At which pressure does the Fermi velocity of MoB (Cmcm) come to 6.250 ×10⁵ m/s? We accept results within 0.010 ×10⁵ m/s. The calculations use r2SCAN in GPAW. The runs are limited to 0, 2.5, 5 and 10 GPa.

We begin with a run at 0 GPa. It gives 6.028 ×10⁵ m/s.

The search started at one end of the range, and the result was too low. That leaves only the settings on one side. I chose 2.5 GPa for the next run. The result was 6.087 ×10⁵ m/s.

The last two runs give a linear estimate of about 9.4 GPa. The nearest available setting is 10 GPa. It gives 6.254 ×10⁵ m/s.

This is within the tolerance of the target, so the search ends.